### Finding the right biaxial strain in the (0001) plane for a chosen volume per atom in Co (hcp)

At which biaxial strain in the (0001) plane does the volume per atom of Co (hcp) reach 11.01 Å³, within 0.03 Å³? Calculations with SevenNet-0 in SevenNet 0.13.0 can answer this. Runs were possible at a fixed set of settings only. These were 0, +1.2, +2.4 and +3.6 %.

A first calculation at 0 % gives 10.78 Å³. The current value is too low. Here the physics helps, since stretching a crystal usually gives it more volume. The next setting is therefore +1.2 %. It gives 11.01 Å³. The target is reached, and the search ends after two runs.